# Maximum zone-centre phonon frequency without LO shift among crystals with the zinc-blende structure

We search 8 crystals with the zinc-blende structure for a maximum zone-centre phonon frequency without LO shift of 129 cm⁻¹, within 9 cm⁻¹. The calculations use PET-OMat-S in UPET 0.3.1. One candidate is done at a time. We start from known values. Earlier calculations give the following bulk modulus for the candidates:

```
candidate  bulk modulus (GPa)
SiPb                    39.95
ZnS                     69.47
SiSn                    52.37
SnPb                    30.15
ZnTe                    40.97
InN                    119.90
GePb                    32.37
SiGe                    72.38
```

In crystals with the zinc-blende structure, the maximum zone-centre phonon frequency without LO shift is mostly higher where the bulk modulus is higher. Earlier results show this, and we use it to choose.

First candidate: ZnTe, giving 166 cm⁻¹. The result is above the target. So the next pick is GePb, with a lower bulk modulus of 32.37 GPa. It gives 172 cm⁻¹. With GePb the result got worse, not better. So the bulk modulus is not the whole story. The search continues. Since the result is too high, the next candidate has a lower bulk modulus. This is SnPb, with 30.15 GPa. Its result: 134 cm⁻¹. This is the crystal that was sought.